The pressure at which the mean nearest-neighbour distance of Nb5Si3 (P6_3/mcm) reaches 2.5612 Å, within 0.0020 Å, was sought by calculations at the PET-OMAD-S level with UPET 0.3.1. For this search, computations are limited to the settings 0, 2, 4, 6 and 8 GPa.

The search was started at 0 GPa. The result was 2.5943 Å. A value that is too high has been obtained up to this point. Since pressure usually brings the atoms closer together, the setting 4 GPa is selected next, and the result is 2.5771 Å.

The last two results, joined by a straight line, place the target at about 7.7 GPa. At 8 GPa, the nearest setting available, 2.5612 Å was obtained. The tolerance is met, and the search is concluded with three runs in total.